## Adjustment of strain along [001] under uniaxial stress to meet a maximum zone-centre phonon frequency without LO shift specification for SiGe (Pmma)

The task is to locate the strain along [001] under uniaxial stress at which SiGe (Pmma) reaches a maximum zone-centre phonon frequency without LO shift of 477.20 cm⁻¹, with a tolerance of 0.50 cm⁻¹. Calculations were done with PET-MAD-S 1.6 in UPET 0.3.1. Runs are available only at 0, +1.2, +2.4 and +3.6 %.

First, at 0 %: 481.03 cm⁻¹. Too high at the extreme setting means every candidate left lies on one side of it. The next run uses +2.4 % and returns 473.74 cm⁻¹. Drawing a straight line through the last two results puts the target near +1.3 %. At +1.2 %, the nearest setting available, the result is 477.16 cm⁻¹. Since this is within tolerance, the search ends after three runs.